Among 11 crystals of three elements, we want one whose effective electron mass is 0.14 mₑ, within 0.02 mₑ. The effective electron mass is calculated for each candidate in turn, with PBEsol in GPAW 26.7.0 with local orbitals. Structural relaxation was done separately and earlier, with PBE.

Here is the minimum direct gap of each candidate, taken from earlier calculations:

```
candidate,minimum direct gap (eV)
Ga2CdTe4 (I-4),0.98
ZnBe3O4 (Amm2),3.44
NbPO5 (P4/nmm),3.23
Ga2CdS4 (I-4),2.00
Ga2CdSe4 (I-4),1.27
HfCu4S4 (I-42m),1.41
HfAg4S4 (I-42m),1.51
Ga5SbP4 (Imm2),0.48
AlIn3O6 (R3),1.53
ZrSi2C3 (P6_3mc),0.58
Li3PO4 (Pmn2_1),5.85
```

Within crystals of three elements, the effective electron mass is mostly larger when the minimum direct gap is larger, based on earlier results. We lean on that here.

1. The first candidate is Ga2CdS4, and its effective electron mass comes out at 0.20 mₑ.
2. Above target, so on to HfAg4S4, where the minimum direct gap is smaller (1.51 eV). It gives 0.32 mₑ.
3. The result for HfAg4S4 moved away from the target, against the rule of thumb, so minimum direct gap is clearly not the whole story. We carry on. Since the value is too high, we try Ga2CdTe4, which has a smaller minimum direct gap of 0.98 eV. Result: 0.10 mₑ.
4. From the last two runs, a linear estimate suggests a minimum direct gap near 1.08 eV. Ga2CdSe4 is closest among the rest at 1.27 eV, and it comes out at 0.13 mₑ.

This crystal fits the requirement, which wraps up the search after four runs.